To find a crystal among 11 crystals that contain titanium whose density of states near the Fermi level equals 0.542 states/eV per atom within 0.020 states/eV per atom, we calculated the density of states near the Fermi level candidate by candidate using LDA (VWN) in FLEUR MaX-R8.1. Structural relaxation had been carried out separately with PBE before the properties were computed.

As a guide to the search, the table below lists the mean atomic mass of each candidate, which is already known.

```
candidate          mean atomic mass (u)
Ti4CN3 (C2/m)                     30.69
TiMoN2 (P3m1)                     42.96
TiCoNiSi6 (P3m1)                  37.11
ZrTi4N5 (I4/m)                    35.27
TiSi (Pnma)                       37.98
HfTiTaN3 (Imm2)                   74.89
TiCu (P4/nmm)                     55.71
TiMo (Cmmm)                       71.91
Zr2TiNbSi4 (Pmm2)                 54.45
TiAl2CoNi2 (P3m1)                 46.36
ZrTiSi4 (F222)                    41.91
```

Since earlier results for crystals that contain titanium show that a higher density of states near the Fermi level is mostly found where the mean atomic mass is higher, the search was directed accordingly.

1. We began with TiSi, for which the calculation yields 0.321 states/eV per atom.
2. This is below the target, so we turned to a crystal with a higher mean atomic mass, namely Zr2TiNbSi4 (54.45 u), which gives 0.534 states/eV per atom.

The crystal thus meets the target of 0.542 states/eV per atom within the tolerance and is the one the search was aimed at.